Using CP2K 2026.2 with PBE+D3(BJ), we search for the biaxial strain in the (001) plane at which the mean nearest-neighbour distance of La3AlC (Pm-3m) equals 2.784 Å, allowing 0.006 Å. Runs can be performed at -3, -1.5, 0, +1.5 and +3 %, but not at any intermediate setting.

Starting at 0 %, we obtain 2.801 Å. Because stretching a crystal usually moves its atoms apart, a value that is too high points toward -3 %. That run gives 2.742 Å. Drawing a straight line through the latest two points puts the target near -0.9 %. At -1.5 %, the closest setting, the result is 2.772 Å. No available setting meets the tolerance. The neighbours -1.5 % and 0 % bracket the target of 2.784 Å, and -1.5 % comes closest at 2.772 Å. Linear interpolation puts the target near -0.9 %.